Calculations with PBE0@PBE in GPAW, carried out for one candidate at a time, are used to find which of 8 crystals that contain tellurium has a band gap of 3.164 eV within 0.080 eV. Before these calculations, the structures had been relaxed using r2SCAN. For each candidate, the mean atomic mass is available in advance:

| candidate | mean atomic mass (u) |
|---|---|
| Zn2CdTe2Se (Cm) | 96 |
| Zn3Pb3Te5Se (P3m1) | 128 |
| Pb2TeO5 (C2/m) | 78 |
| Cd4Te2SeS (Pm) | 102 |
| Cd3TeSe2 (P6_3mc) | 104 |
| Cd5Te4Se (I-4) | 115 |
| Li2Te (antifluorite) | 47 |
| ZrSnTeS3 (P2_1) | 72 |

For crystals that contain tellurium, previous results show a smaller band gap in most cases where the mean atomic mass is higher. This relation directs the search.

The first candidate is Zn3Pb3Te5Se, with a band gap of 1.214 eV.

Since the result is too low, Pb2TeO5 is chosen next for its lower mean atomic mass (78 u). Its calculation yields 3.439 eV.

As the result exceeds the target, the next candidate has a higher mean atomic mass. This is Zn2CdTe2Se, at 96 u, which gives 2.187 eV.

The search ended without a match. The results so far and the rule that guided the search place the wanted crystal at a mean atomic mass between 78 u and 96 u, but none of the untried candidates lies in that range. The closest result was that of Pb2TeO5, at 3.439 eV.